**Finding the pressure that gives TiV3O8 (P2/m) a chosen density**

The question is this. At which pressure does the density of TiV3O8 (P2/m) reach 4.661 g/cm³, within 0.010 g/cm³? We answer it with calculations using r2SCAN in VASP 6.6.1. The choice is restricted. Runs are possible at 0, 5, 10 and 15 GPa, and not at values in between.

The search begins at 0 GPa, and this run gives 4.563 g/cm³. Here the result is too low. Since pressure raises the density, we can tell where to look rather than guess. The next run uses 10 GPa, and it yields 4.741 g/cm³. From the last two points, a straight line predicts the target at roughly 5.5 GPa. At 5 GPa, the nearest available setting, we get 4.655 g/cm³. This meets the target of 4.661 g/cm³ within the tolerance. The search took three runs.

The runs described so far are gathered below. Each row is one run, listed in the order in which it was made.

```
pressure (GPa)	density (g/cm³)
0	4.563
10	4.741
5	4.655
```